**Identification of a crystal with a specified Debye temperature among crystals of space group R-3m**

From a set of 10 crystals of space group R-3m, a crystal with a Debye temperature of 286.73 K, allowing a deviation of 9.00 K, is to be found. Each candidate is calculated individually in VASP 6.6.1 at the PBEsol level. For all candidates, the mean atomic mass is available in advance, as listed below.

```
candidate	mean atomic mass (u)
NaSbS2	52.22
ZnAg	86.62
NaTiS2	33.74
K3Cu3P2	46.23
Cd2TeS	96.12
CaZn3O4	37.53
LiYSe2	63.45
K2SrC2O6	25.98
Ca2PCl	36.65
Al3Ag	47.20
```

Among crystals of space group R-3m, earlier results show that the Debye temperature is mostly lower where the mean atomic mass is higher. The candidates are chosen with this in mind.

1. The search starts with CaZn3O4, which gives 478.71 K.
2. The last result exceeds the target. A candidate with a higher mean atomic mass is therefore calculated: ZnAg (86.62 u), which yields 243.15 K.
3. A lower mean atomic mass is sought in the next candidate because the last result lies below the target. This leads to LiYSe2, with 63.45 u, which gives 286.77 K.

This is within the tolerance around the target of 286.73 K, so this crystal is the one sought. The search is ended after three runs.